**Finding the pressure that gives KLaZr2Se6 (P4/mmm) the wanted lattice parameter a**

For KLaZr2Se6 (P4/mmm), the lattice parameter a should come to 5.1189 Å, within 0.0080 Å, and the task is to find the pressure that does this. Calculations are made with PET-OMat-S in UPET. For reference, the settings that can be run are 0, 1.5, 3, 4.5 and 6 GPa. Values in between cannot be computed directly.

At 0 GPa the result is 5.2467 Å. The value so far is too high. Since pressure usually shortens the lattice parameters, the next run moves to 1.5 GPa, which gives 5.2002 Å. The straight line through the two latest points crosses the target at roughly 4.1 GPa. At 4.5 GPa, the nearest setting, the value is 5.1203 Å. With this result inside the tolerance, the search is complete after three runs.